**Crystals that contain niobium screened by maximum zone-centre phonon frequency without LO shift**

Of 11 crystals that contain niobium, one with a maximum zone-centre phonon frequency without LO shift of 309 cm⁻¹, within 20 cm⁻¹, is sought. Each candidate is calculated in turn with MACE-MPA-0 in MACE.

For each candidate, the mean nearest-neighbour distance is already available from earlier calculations:

| candidate | mean nearest-neighbour distance (Å) |
|---|---|
| NbNiSi (half-Heusler) | 2.45 |
| TiTa2NbO8 (Cmmm) | 2.01 |
| Hf3Nb2SiN6 (P-3m1) | 2.17 |
| ScNbPb2O6 (Amm2) | 2.06 |
| TaNb2CrN4 (R-3m) | 2.15 |
| ZrTa2NbO8 (P-4m2) | 2.06 |
| Ti3NbN4 (P4/mmm) | 2.11 |
| NbRu3 (Cu3Au type) | 2.77 |
| HfTa3Nb2N6 (P3m1) | 2.21 |
| Nb2Sn2Pb4O13 (Imm2) | 2.10 |
| LuNbSiGeO8 (I-4m2) | 1.78 |

Earlier results for crystals that contain niobium show that those with a larger mean nearest-neighbour distance mostly have a lower maximum zone-centre phonon frequency without LO shift. This guides the choice among the candidates. Starting with LuNbSiGeO8, the maximum zone-centre phonon frequency without LO shift comes out as 984 cm⁻¹. The result exceeds the target. Next: NbNiSi, whose mean nearest-neighbour distance is larger (2.45 Å). Result: 296 cm⁻¹. The target is 309 cm⁻¹, and this crystal meets it. Total: two runs.